### Selecting a crystal from crystals that contain aluminium by its formation energy

To find which of 10 crystals that contain aluminium reaches a formation energy of −0.7418 eV/atom within 0.1000 eV/atom, the candidates are calculated in turn with r2SCAN in the unnamed code. Previous calculations have determined the volume per atom of each candidate. These values are collected in the table below.

```json
[
  {"candidate": "AlCuPt2 (I4/mmm)", "volume per atom (Å³)": 13.76},
  {"candidate": "Y2ScAlO6 (C2/m)", "volume per atom (Å³)": 11.28},
  {"candidate": "La2ScAlO6 (C2/m)", "volume per atom (Å³)": 12.06},
  {"candidate": "AlCuRu2 (Heusler)", "volume per atom (Å³)": 12.97},
  {"candidate": "Al4AsP3 (R3m)", "volume per atom (Å³)": 21.11},
  {"candidate": "TiAl4Cu (I4/mmm)", "volume per atom (Å³)": 18.47},
  {"candidate": "LaAlO3 (R-3c)", "volume per atom (Å³)": 10.91},
  {"candidate": "Li3Al2GaO6 (Cm)", "volume per atom (Å³)": 10.24},
  {"candidate": "Al2O3 (Cmc2_1)", "volume per atom (Å³)": 13.14},
  {"candidate": "AlAs (NiAs type)", "volume per atom (Å³)": 18.08}
]
```

Earlier results for crystals that contain aluminium show that those with a larger volume per atom mostly have a higher formation energy. The next candidate is chosen with this in mind. The search begins with Li3Al2GaO6, which gives −2.4592 eV/atom. Since the value is too low, a candidate with a larger volume per atom is chosen next. This is Al2O3, whose volume per atom is 13.14 Å³, and its result is −3.2134 eV/atom. The result for Al2O3 moved away from the target, against the rule of thumb, so the volume per atom is not all that decides the outcome. The search continues. Because the value is too low, the search turns to AlAs, which has a larger volume per atom (18.08 Å³). The calculation gives −0.3160 eV/atom. The result is above the target. The search therefore moves to a crystal with a smaller volume per atom, AlCuPt2 (13.76 Å³), which gives −0.7596 eV/atom. That meets the target of −0.7418 eV/atom within the tolerance, and the search stops after four runs.